We searched among 10 crystals that contain titanium for one with a Young's modulus of 238.7 GPa, within 10.0 GPa, calculating the Young's modulus of one candidate at a time with PET-MAD-S 1.6 in UPET. From earlier calculations, the formation energy was available for all candidates, as shown here.

```
candidate   structure  formation energy (eV/atom)
TiNbV2Si4        Pmmm                       -0.34
HfTi2NbN4        P2/m                       -1.76
TiTaVWC2           Pm                       -0.59
ZrHfTiN3         P3m1                       -1.94
HfTiC2         P4/mmm                       -1.04
Ti5W3C4           R3m                       -0.52
TiW4             Fmmm                       -0.05
ZrHfTiRuN4       P2/m                       -1.37
Ti2NbVSi8        C222                       -0.51
Ti4C3N          Pm-3m                       -1.31
```

The choice was guided by earlier results for crystals that contain titanium: among them, a higher formation energy mostly came with a lower Young's modulus.

We began with ZrHfTiN3 and obtained 348.2 GPa. The last value exceeded the target, so Ti4C3N, with its higher formation energy of -1.31 eV/atom, was calculated next, giving 441.1 GPa. The rule of thumb failed for Ti4C3N, whose result moved away from the target. Since formation energy evidently did not settle the matter alone, we carried on. Since the last result was too high, a candidate with a higher formation energy was taken. For TiW4 (-0.05 eV/atom), 243.7 GPa was obtained. With the value inside the tolerance around the target of 238.7 GPa, this crystal was the answer, found after three runs.